At which biaxial strain in the (001) plane does the Fermi velocity of AlFe (CsCl type) reach 2.88 ×10⁵ m/s, within 0.01 ×10⁵ m/s? Calculations with revPBE in GPAW 26.7.0 answer this. Calculations can be run at -0.8, 0, +0.8 and +1.6 % and at no other settings.

The first run, at 0 %, gives 2.97 ×10⁵ m/s. The value is too high. With only one run the direction is unknown, so the next run probes +0.8 % and gives 2.92 ×10⁵ m/s. The last two runs give a linear estimate of about +1.44 %, so the next run is at +1.6 %, the nearest available setting. It gives 2.85 ×10⁵ m/s. Neither of the neighbouring settings +0.8 % and +1.6 % gives a result within the tolerance, although 2.88 ×10⁵ m/s lies between their results. The nearer result is that of +1.6 %, 2.85 ×10⁵ m/s. The target would be reached at about +1.26 % on a straight line between them.